Search over biaxial strain in the (0001) plane for a given strain normal to the plane of Si3Ge (P3m1)

For Si3Ge (P3m1), we look for the biaxial strain in the (0001) plane at which the strain normal to the plane equals 0.927 % within a tolerance of 0.080 %. The answer is found by running PBEsol calculations in GPAW 26.7.0 at several settings. The settings available for runs are -2.4, -1.2, +1.2 and +2.4 %, and each run uses exactly one of them.

A first calculation at +1.2 % returns -0.396 %. The result up to here was too low. Given that a crystal that is stretched in a plane usually gets thinner across it, the appropriate next setting was -2.4 %, and it gave 0.912 %. This meets the target of 0.927 % within the tolerance, and the search stopped after two runs in total.